# Adjusting biaxial strain in the (001) plane to set the band gap of SrO (rock salt)

For SrO (rock salt), the biaxial strain in the (001) plane giving a band gap of 3.058 eV, within 0.007 eV, was sought. The runs used PBEsol in VASP. Runs were available for 0, +0.75, +1.5 and +2.25 %, and only for these.

A first run was made at 0 %. It gave 3.152 eV. Next came +0.75 %, which gave 3.106 eV. It was chosen because the first run, made at an extreme setting, had given a value that was too high, leaving settings on one side only. Taking a straight line through the previous two runs, the target lay at about +1.53 %. +1.5 % was the nearest setting available and gave 3.060 eV. The result lay within the tolerance of the target, so no further runs were made.

The following table records every run in the order it was made.

```json
[
  {"strain (%)": 0, "band gap (eV)": 3.152},
  {"strain (%)": 0.75, "band gap (eV)": 3.106},
  {"strain (%)": 1.5, "band gap (eV)": 3.060}
]
```